Among 12 crystals of space group Cm, we seek an effective hole mass of 0.616 mₑ, within 0.080 mₑ. Each trial is one r2SCAN calculation in the unnamed plane-wave code.

From earlier calculations, the candidates have the following values of band gap.

```
candidate	band gap (eV)
AlGa5As2P4	1.8
NbVO5	2.1
AlGaInAsP2	1.4
Na2Mg2SbP	0.8
CuAg2Se3C3N3	2.0
Mg4Zn2Te3S3	1.7
InAlN2	1.6
AlIn7N8	0.5
Sc2Ge2Te4Se	0.7
Ti4SN4O	2.1
SnPI	0.5
Zn2AlAgSe3S	1.8
```

For crystals of space group Cm, earlier results show that those with a larger band gap mostly have a larger effective hole mass, so the choice follows band gap.

The search begins with AlIn7N8, giving 0.207 mₑ.

The result is below the target, so we move to a larger band gap and take Na2Mg2SbP, at 0.8 eV. Result: 0.411 mₑ.

To bring the value up, we choose a larger band gap. InAlN2 has 1.6 eV and gives 0.459 mₑ.

Too low, so the next pick has a larger band gap: Mg4Zn2Te3S3, 1.7 eV, giving 0.445 mₑ.

With Mg4Zn2Te3S3, the result departs from the target despite the rule of thumb. Band gap is therefore not everything, and we proceed. Since the value is too low, Zn2AlAgSe3S follows, its band gap being larger at 1.8 eV. It yields 0.454 mₑ.

Since the value is too low, CuAg2Se3C3N3 follows, its band gap being larger at 2.0 eV. It yields 0.596 mₑ.

This is the one looked for. It agrees with 0.616 mₑ within the tolerance.